**Choosing among crystals of space group I4mm to match a set volume per atom**

We want to find, among 12 crystals of space group I4mm, one with a volume per atom of 17.45 Å³, give or take 0.80 Å³. Candidates are calculated one after another with PBE in VASP 6.6.1. The table below gives the mean atomic mass of each candidate, which is already known.

```
candidate  mean atomic mass (u)
InP                       72.90
SnTe                     123.16
BaTlN                    118.57
NbTlTe4                  134.61
IrRuSi3                   75.51
LaAl3N2                   41.31
LiPS3                     26.82
SnTe3                    125.38
PbSe                     143.09
LiGeN                     31.19
NaTa3O3                   87.69
ZrWSi                    101.05
```

The choice is guided by earlier results for crystals of space group I4mm, in which candidates with a higher mean atomic mass mostly have a larger volume per atom.

For IrRuSi3, the first candidate, the calculated volume per atom is 13.56 Å³. This is below the target, so we move to a crystal with a higher mean atomic mass, namely NaTa3O3 (87.69 u), which gives 12.24 Å³. Against the rule of thumb, NaTa3O3 ends up further from the target. The mean atomic mass is therefore only part of the picture, and the search continues. Since the value is too low, a crystal with a higher mean atomic mass comes next. That is BaTlN, at 118.57 u, and it yields 34.80 Å³. The linear estimate from the last two results is a mean atomic mass of about 94.82 u. The closest remaining candidate is ZrWSi, at 101.05 u, which gives 17.23 Å³. That makes this the crystal we were after, and the search is complete.